Which of 9 phosphorus-doped crystals has a maximum gap near the Fermi level of 1.5 eV, within 0.1 eV? The maximum gap near the Fermi level is calculated for one candidate at a time with r2SCAN+rVV10 in the unnamed plane-wave code. Values of the distance to the site's neighbours, known from earlier calculations, are listed for all candidates below.

| candidate | crystal structure | defect | mean distance to neighbours (Å) |
|---|---|---|---|
| CuInS2 | I-42d | P-doped, cell of 32 atoms | 2.35 |
| Ga4GeO8 | C2/m | P-doped, cell of 39 atoms | 2.29 |
| BaGeB2O6 | R-3 | P-doped, cell of 40 atoms | 1.88 |
| Cu2ZnSnS4 | I-4 | P-doped, cell of 32 atoms | 2.45 |
| W4SeS7 | P3m1 | P-doped, cell of 48 atoms | 2.41 |
| CdSiN2 | Pna2_1 | P-doped, cell of 32 atoms | 2.16 |
| Nb2FePtSn2 | I-42d | P-doped, cell of 24 atoms | 2.77 |
| Ga3Se2S | P3m1 | P-doped, cell of 36 atoms | 2.33 |
| Si2Ge3Sn | Cm | P-doped, cell of 36 atoms | 2.38 |

For phosphorus-doped crystals, previous results indicate that the maximum gap near the Fermi level is mostly smaller where the distance to the site's neighbours is larger. The choice of candidates is guided accordingly.

The search starts with P-doped Nb2FePtSn2, and the result is 0.7 eV. The value lies below the target. Moving to a smaller distance to the site's neighbours, the next choice is P-doped W4SeS7 (distance to the site's neighbours: 2.41 Å), with the result 0.7 eV. Since the value falls short of the target, the next candidate has a smaller distance to the site's neighbours. This is P-doped CdSiN2 (2.16 Å), which yields 1.4 eV. This candidate satisfies the target within the tolerance, which completes the search after three runs.